What share of Ge replaced by Sn brings the ionisation energy of GeC (single layer) to 5.160 eV, within 0.020 eV? This was settled by calculations with HSE06, using VASP 6.6.1. All structures used here had first been relaxed with PBEsol. Only 0, 25, 50, 75 and 100 % are available as settings for these runs.

A first run was made at 75 % and gave 5.005 eV.

Too low a value was obtained, and one run does not show which way to go. A second run at 25 % gave 5.165 eV.

This lies within the tolerance, and the search was stopped after two runs.